**Films that contain gallium screened for a prescribed electron affinity**

This section describes a search among 10 films that contain gallium for an electron affinity of 2.93 eV, with a tolerance of 0.06 eV. Calculations are performed with PBE in CP2K, one candidate at a time. The crystal structures used here had been relaxed beforehand with LDA. For each candidate, the band gap obtained in earlier calculations is shown below.

\begin{tabular}{lrrr}
\hline
candidate & crystal structure & film & band gap (eV) \\
\hline
LiGaO2(11-20) & R-3m & 4.3 Å & 2.09 \\
RbGaF4(100) & I-4m2 & 3.7 Å & 4.64 \\
Ga3SbP2(11-20) & P3m1 & 6.0 Å & 0.23 \\
Li3AlGa2O6(100) & C2/m & 12.9 Å & 2.23 \\
Ga3SbAsP(11-20) & P3m1 & 4.0 Å & 1.53 \\
AlGaInN3(001) & P2\_1 & 4.9 Å & 1.35 \\
Ga3AlN4(010) & Cm & 4.7 Å & 1.56 \\
GaCuSe2(110) & I-42d & 3.9 Å & 1.93 \\
Ga2S3(100) & Imm2 & 12.6 Å & 1.95 \\
Ga5AsP2N2(11-20) & R3m & 3.6 Å & 2.21 \\
\hline
\end{tabular}

In earlier results for films that contain gallium, the electron affinity is mostly smaller when the band gap is larger. The selection of candidates is based on this.

The calculation of LiGaO2(11-20) is carried out first and gives 3.34 eV. This result is above the target, so a crystal with a larger band gap is taken next: Li3AlGa2O6(100), whose band gap is 2.23 eV. It gives 3.02 eV. The last result exceeds the target. A candidate with a larger band gap is therefore calculated: RbGaF4(100) (4.64 eV), which yields 2.97 eV. The search ends here, since this crystal reaches the target of 2.93 eV within the tolerance after three runs.